## Finding the biaxial strain in the (110) plane that gives LiH2N (I-4) the wanted mean nearest-neighbour distance

At which biaxial strain in the (110) plane does the mean nearest-neighbour distance of LiH2N (I-4) come to 1.2755 Å, within 0.0006 Å? Calculations with PET-MAD-S 1.6 in UPET answer this. You may choose from -4.5, -3, -1.5 and 0 %, and no other settings are possible.

We start at 0 % and obtain 1.2832 Å. So far the result is too high, and it is known that stretching a crystal usually moves its atoms apart. The search therefore continues with -3 % and obtains 1.2757 Å. The target of 1.2755 Å is now met within the tolerance, and the search is complete.